This search goes through 12 crystals of space group P3m1 to find one with a longitudinal speed of sound of 4.5 km/s within 0.2 km/s. Candidates are calculated one by one using PET-OMat-S in UPET. The following table gives the known mean atomic mass for each candidate.

\begin{tabular}{lr}
\hline
candidate & mean atomic mass (u) \\
\hline
MgCdAsCl & 62 \\
In2Ni2Cu & 82 \\
Si5SnC6 & 28 \\
GaB2PN2 & 25 \\
AlGaSbAs & 73 \\
Ni2AuPtSi2 & 94 \\
WMoB & 97 \\
Ni3CuAg2 & 76 \\
CdSnTeSe & 109 \\
MgZn2Hg3Te6 & 127 \\
ZrHf4NbN6 & 82 \\
V3Al2WC2 & 52 \\
\hline
\end{tabular}

We can use a trend from earlier results here. For crystals of space group P3m1, those with a higher mean atomic mass mostly have a lower longitudinal speed of sound.

1. Our first candidate, V3Al2WC2, gives a longitudinal speed of sound of 6.9 km/s.
2. That is too high, so we move to a crystal with a higher mean atomic mass: In2Ni2Cu, at 82 u. It gives 4.1 km/s.
3. A linear estimate from the last two results points to a mean atomic mass of roughly 78 u. The closest candidate left is Ni3CuAg2, at 76 u, which gives 4.6 km/s.

With this result, the crystal we were after has been found.